The biaxial strain in the (001) plane at which the volume per atom of Ti2Pt2SiGe (P-4m2) equals 16.84 Å³, to within 0.02 Å³, is found by calculations in the unnamed code with PBEsol. Only the following settings are available for calculation: -0.75, 0, +0.75 and +1.5 %.

At 0 %, the first run yields 16.94 Å³. The last result is too high, and stretching a crystal usually gives it more volume. Accordingly, −0.75 % is tried next. It yields 16.84 Å³. The tolerance is met, so no further run is needed.